The aim is to find, among 9 crystals that contain tungsten, one with a maximum zone-centre phonon frequency without LO shift of 786.3 cm⁻¹ within 20.0 cm⁻¹. Candidates are calculated one after the other with PBEsol in VASP 6.6.1.

For each candidate, the mean nearest-neighbour distance from earlier calculations is given in the table.

| candidate | mean nearest-neighbour distance (Å) |
|---|---|
| Ca3WO6 (R-3) | 2.0404 |
| WMo3 (P4/mmm) | 2.7157 |
| Al5CuRuW (P4/mmm) | 2.6164 |
| TaNbW2 (Pmmm) | 2.7724 |
| CoNiIrW (Pmmm) | 2.5722 |
| Al5W (P6_322) | 2.7375 |
| ZrWO5 (I4mm) | 1.8729 |
| W3MoSi8 (Cmmm) | 2.5912 |
| WMo2N3 (P-6m2) | 2.1563 |

Among crystals that contain tungsten, a larger mean nearest-neighbour distance has mostly gone with a lower maximum zone-centre phonon frequency without LO shift in earlier results, and the search uses this as a guide.

The first candidate is CoNiIrW, with a maximum zone-centre phonon frequency without LO shift of 245.9 cm⁻¹. Below the target, the search moves to a smaller mean nearest-neighbour distance and takes Ca3WO6 (2.0404 Å). This gives 795.4 cm⁻¹. This crystal meets the target of 786.3 cm⁻¹ within the tolerance, and the search stops.